Runs at different values of the number of layers were performed with PBE+D3(BJ) in GPAW in order to bring the ionisation energy of WMoSe4 (Pmmn) to 5.183 eV, within 0.020 eV. The set of settings for which runs are possible is limited to 1, 2, 3 and 5 layers.

The first calculation, at 5 layers, gives 4.871 eV. A value that was too low was obtained at the extreme setting used first, so that only one side of the range was left to be searched. The calculation with 2 layers gave 4.998 eV. The previous step went in the right direction but not far enough. The next calculation is therefore performed further on, at 1 layer, and gives 5.181 eV. This is within the tolerance of the target, 5.183 eV, and the search was ended after three runs.

The calculations discussed in this section are collected below, listed in the order in which they were made.

| layers | ionisation energy (eV) |
|---|---|
| 5 | 4.871 |
| 2 | 4.998 |
| 1 | 5.181 |